# The minimum direct gap of ScGe2SbTe5 (P3m1) as a function of the biaxial strain in the (0001) plane

Using VASP 6.6.1 with LDA, we search for the biaxial strain in the (0001) plane at which the minimum direct gap of ScGe2SbTe5 (P3m1) equals 0.38 eV to within 0.01 eV. All structures had first been relaxed with rVV10, and the calculations were then done on those structures. For this question, results are available only for 0, +1.2, +2.4 and +3.6 %.

The first run, at 0 %, gives 0.46 eV. Too high at the first, end-of-range setting. That leaves settings on one side only. The next, +2.4 %, gives 0.39 eV. This is within the tolerance, so the search ends here.